The aim is to find the pressure that gives MnCrSe2 (P-3m1) a maximum atomic spin moment of 3.69 μB, to within 0.01 μB. We run calculations with PBE in GPAW to find it. Only the following settings are possible for the runs: 0, 2.5, 5 and 10 GPa.

At 0 GPa, the first run gives 3.77 μB.

The search started at one end of the range, and the result was too high. That leaves only the settings on one side. I chose 2.5 GPa for the next run. The result was 3.69 μB.

So the target of 3.69 μB is met within the tolerance. It took two runs.